### Mean nearest-neighbour distance of SnSiO4 (Cmmm) as a function of biaxial strain in the (001) plane

The aim is to find the biaxial strain in the (001) plane at which the mean nearest-neighbour distance of SnSiO4 (Cmmm) reaches 1.823 Å, within 0.001 Å. This is determined by calculations with SCAN in VASP. The setting can take only the values -3, -2, -1 and 0 %, and no others are available for calculation.

At 0 %, the first run yields 1.831 Å. At this stage the result was too high. It is known that stretching a crystal usually moves its atoms apart. Accordingly, the search moved to −2 %, where the calculated value was 1.815 Å. Drawing a straight line through the two latest results gives about −1.0 % for the target. The run is made at −1 %, the nearest available setting, and yields 1.823 Å. This satisfies the tolerance. In total the search comprised three runs.